Calculations with PBE in GPAW locate the share of Pb replaced by Sn at which the volume per atom of CsPbI3 (Pnma) comes to 48.21 Å³, accepting a deviation of 0.06 Å³. We compute this quantity only at 0, 25, 50, 75 and 100 %.

The first run, at 50 %, gives 47.89 Å³. Being too low, this result needs a second run to indicate the direction. At 100 %, we obtain 47.30 Å³. The straight line through the two most recent points crosses the target at roughly 23 %. Running at 25 %, as close as the settings allow, gives 48.19 Å³. This result lies within the tolerance, and the search ends.

For reference, the table below gives each run in chronological order.

<table>
<tr><th>share replaced (%)</th><th>volume per atom (Å³)</th></tr>
<tr><td>50</td><td>47.89</td></tr>
<tr><td>100</td><td>47.30</td></tr>
<tr><td>25</td><td>48.19</td></tr>
</table>